Here's the question. At what biaxial strain in the (0001) plane does the volume per atom of TiPt6Si2 (P-6) reach 14.944 Å³, within 0.007 Å³? We answer it with r2SCAN calculations in VASP. Runs are possible at -3, -2, -1 and 0 %. That's the full list.

First run: -3 %. Result: 14.848 Å³.

Our value is too low. Because stretching a crystal usually gives it more volume, the next step is -1 %. It gives 14.941 Å³. Close enough to 14.944 Å³. We can stop.